Our goal here: a mean nearest-neighbour distance of 2.0706 Å for KScHf2O6 (Amm2), within 0.0020 Å, by choosing the right pressure. All runs are done with PET-MAD-S 1.6 in UPET. Calculations are limited to this set: 0, 5, 10 and 15 GPa.

Our starting point is 0 GPa, with a result of 2.0826 Å. The result so far is too high. Since pressure usually brings the atoms closer together, the next run uses 10 GPa, which gives 2.0616 Å. Drawing a straight line through the last two results, the target lies near 5.7 GPa. The nearest available setting, 5 GPa, gives 2.0718 Å. This is within the tolerance of the target, so the search stops here.